## Target in-plane stress for Nb5MoC3N3 (P3m1): search over biaxial strain in the (0001) plane

For Nb5MoC3N3 (P3m1), the biaxial strain in the (0001) plane giving an in-plane stress of −11.386 GPa within 1.000 GPa is located by calculations with r2SCAN in VASP. Calculations are available only at the following settings: -1.5, -0.75, +0.75 and +1.5 %.

Starting at +0.75 %, the calculation returns 4.914 GPa. It is known that more stretching needs more tensile stress. As the value was too high, the search moved to −0.75 %, and the result was −5.244 GPa. Linear estimation from the last two runs places the target near −1.66 %. The closest available setting, −1.5 %, gives −10.818 GPa. The result agrees with the target of −11.386 GPa within the tolerance, so no further runs were made.

Table of all runs, listed in the order in which they were carried out:

| strain (%) | in-plane stress (GPa) |
|---|---|
| 0.75 | 4.914 |
| −0.75 | −5.244 |
| −1.5 | −10.818 |